### Screening crystals of the CsCl type for a target product of resistivity and mean free path

Which of 11 crystals of the CsCl type has a product of resistivity and mean free path of 4.0 ×10⁻¹⁶ Ω m², within 0.6 ×10⁻¹⁶ Ω m², is determined by calculating the product of resistivity and mean free path of one candidate at a time with PBEsol in VASP 6.6.1.

The volume per atom of each candidate is known from earlier calculations and is listed below.

| candidate | volume per atom (Å³) |
|---|---|
| TaV | 15.36 |
| ScAl | 18.73 |
| TaMo | 16.32 |
| CaPd | 20.91 |
| NiRu | 11.92 |
| SrTl | 32.58 |
| HfOs | 16.68 |
| CaTl | 27.95 |
| MgTl | 23.73 |
| NbW | 16.46 |
| MgAu | 17.27 |

The selection relies on a trend seen in earlier results for crystals of the CsCl type: a larger volume per atom mostly accompanies a larger product of resistivity and mean free path. Starting with NbW, the calculated product of resistivity and mean free path is 6.6 ×10⁻¹⁶ Ω m². As the result lies above the target, TaV is chosen next for its smaller volume per atom of 15.36 Å³. It yields 3.8 ×10⁻¹⁶ Ω m². The result agrees with the target of 4.0 ×10⁻¹⁶ Ω m² within the tolerance, and this crystal is therefore the one that was sought.